Goal of this search: an elastic constant C11 of 212 GPa for CaLi2GeO4 (I-42m), with a tolerance of 3 GPa. The setting varied is biaxial strain in the (001) plane. Calculations use PBEsol in Quantum ESPRESSO. Each run must use one of the listed settings. These are 0, +1.5, +3 and +4.5 %.

At +1.5 %, the first run gives 204 GPa. Too low, then. With one run, the direction is not yet clear. We try +4.5 % next and get 163 GPa. The change went the wrong way. So the next run is at 0 %. The result is 217 GPa. So no available setting works. The neighbours 0 % and +1.5 % bracket 212 GPa, but both results fall outside the tolerance. 0 % is closest, with 217 GPa. A straight line through the two results meets the target at roughly +0.6 %.